We wanted to find the number of layers at which SiS2 (P4_2/nmc) had a minimum direct gap of 3.35 eV, give or take 0.01 eV. For that we ran HSE06@PBE in GPAW 26.7.0. All the crystal structures had been relaxed beforehand with r2SCAN+D3(BJ), and those were the structures the calculations used. Only the settings 1, 2, 3 and 4 layers are admissible for the calculations.

Our first try was at 2 layers, which came out at 3.12 eV. Since the result was too low and one run said nothing about the direction, the next run went at 3 layers. It came out at 3.09 eV. That was the wrong way. The next run was at 1 layer, on the opposite side, and came out at 3.34 eV. That fell inside the tolerance, and we were done after three runs.